# Screening films that contain strontium for a given surface energy

The task is to find, among 11 films that contain strontium, a crystal whose surface energy is 0.863 J/m² within 0.030 J/m². Calculations with PBEsol in VASP 6.6.1 treat one candidate after another. Earlier calculations give the mean nearest-neighbour distance of each candidate:

\begin{tabular}{lrrr}
\hline
candidate & crystal structure & film & mean nearest-neighbour distance (Å) \\
\hline
BaSrO2(11-20) & P-6m2 & 3.6 Å & 2.403 \\
BaSrBi(100) & Imm2 & 7.7 Å & 3.464 \\
SrCuO2(001) & Cmcm & 5.9 Å & 2.022 \\
Sr5Mg(10-10) & R32 & 6.0 Å & 3.555 \\
BaSrZr2O6(100) & I-42m & 5.8 Å & 2.102 \\
Sr2InPO6(110) & Fm-3m & 5.4 Å & 1.799 \\
SrPd2As2(100) & P4/nmm & 4.4 Å & 2.585 \\
SrCd2Sb2(11-20) & P-3m1 & 9.4 Å & 2.924 \\
Sr2ZrTiO6(100) & I4/m & 5.6 Å & 2.007 \\
SrNi2Ge2(100) & I4/mmm & 12.4 Å & 2.483 \\
Sr2LiReO6(100) & I4/m & 8.3 Å & 1.947 \\
\hline
\end{tabular}

Previous work on films that contain strontium shows that their mean nearest-neighbour distances and surface energies mostly move in opposite directions, which guides the selection.

Starting with BaSrBi(100), we obtain a surface energy of 0.458 J/m². The result is below the target. We turn to SrPd2As2(100), whose mean nearest-neighbour distance is smaller at 2.585 Å, and obtain 0.842 J/m². That settles the search: this crystal is the one wanted.